Which biaxial strain in the (0001) plane gives GaIn3O6 (R3) a band gap of 1.530 eV, within 0.007 eV? Runs with PBE in CP2K are carried out until this is settled. The calculations use structures that had previously been relaxed with PBEsol. Calculations can be carried out only at the following settings: -3, -2, -1 and 0 %.

The run at 0 % serves as a starting point and gives 1.354 eV. An extreme setting was tried first. Its result falls short of the target, which leaves settings on one side only. Next: -2 %, with 1.509 eV. The value moved toward the target without reaching it. Continuing in the same direction, -3 % gives 1.542 eV. Although the target of 1.530 eV lies between the results for -3 % and -2 %, which are adjacent among the available settings, neither is close enough. Setting -3 % comes closest, with 1.542 eV. Interpolating linearly, the target would be reached at about -2.6 %.